The search covers 11 crystals that contain copper. Target: a net spin moment per atom of 0.71 μB, tolerance 0.04 μB. Each candidate is calculated separately with LDA in Quantum ESPRESSO. Structures: relaxed in advance with PBEsol, not with the method used for these values.

Candidate densities of states near the Fermi level from earlier calculations are tabulated below.

| candidate | DOS within 0.2 eV of the Fermi level (states/eV per atom) |
|---|---|
| CdCuO2 (P3m1) | 0.665 |
| CdCuSn2O6 (R3) | 0.349 |
| CoNiCuSn (F-43m) | 0.876 |
| Co2NiCu (R3m) | 0.876 |
| Co3Cu (P4/mmm) | 1.133 |
| CoCu3 (C2/m) | 0.833 |
| CoCu (CsCl type) | 0.842 |
| CoCu (WC type) | 1.119 |
| AlCoCu2 (P4mm) | 0.542 |
| MgCuO2 (Pmn2_1) | 0.701 |
| KVCuN2 (P-4m2) | 0.483 |

Within crystals that contain copper, earlier results link a higher density of states near the Fermi level to a larger net spin moment per atom in most cases. The selection relies on this.

Starting with Co2NiCu, the calculated net spin moment per atom is 0.91 μB.

The result is above the target, so the next candidate has a lower density of states near the Fermi level: MgCuO2, at 0.701 states/eV per atom. It gives 0.18 μB.

From a straight line through the two latest results, the target corresponds to a density of states near the Fermi level of about 0.828 states/eV per atom. The next candidate is CoCu3, at 0.833 states/eV per atom, with a result of 0.35 μB.

To raise the value, a crystal with a higher density of states near the Fermi level is taken: CoCu (CsCl type), at 0.842 states/eV per atom. Its result is 0.72 μB.

This crystal meets the target of 0.71 μB within tolerance. The search ends after four runs.